Task: pick out, from 9 crystals of space group R-3m, one with a transverse speed of sound of 4.6 km/s (within 0.1 km/s). The transverse speed of sound comes from PET-OMat-S runs in UPET 0.3.1, one crystal per run. We start from known values. Earlier calculations give the mean nearest-neighbour distance listed here for each candidate.

```json
[
  {"candidate": "Zr2FeCu3", "mean nearest-neighbour distance (Å)": 2.61},
  {"candidate": "HfAu3", "mean nearest-neighbour distance (Å)": 2.86},
  {"candidate": "Y2CN", "mean nearest-neighbour distance (Å)": 2.48},
  {"candidate": "Zn2Cr3AlS8", "mean nearest-neighbour distance (Å)": 2.37},
  {"candidate": "Al4CuRu", "mean nearest-neighbour distance (Å)": 2.52},
  {"candidate": "CeY", "mean nearest-neighbour distance (Å)": 3.51},
  {"candidate": "Pb2TeSe", "mean nearest-neighbour distance (Å)": 3.16},
  {"candidate": "MgCoO2", "mean nearest-neighbour distance (Å)": 2.12},
  {"candidate": "Li2GaNi3", "mean nearest-neighbour distance (Å)": 2.53}
]
```

For crystals of space group R-3m, earlier results link mean nearest-neighbour distance and transverse speed of sound. Where the mean nearest-neighbour distance is larger, the transverse speed of sound is mostly lower. That steers the search.

Li2GaNi3 comes first. Its transverse speed of sound is 3.0 km/s. Too low. The next candidate should have a smaller mean nearest-neighbour distance. We take MgCoO2 (2.12 Å), which gives 4.6 km/s. This crystal meets the target of 4.6 km/s. The search is complete.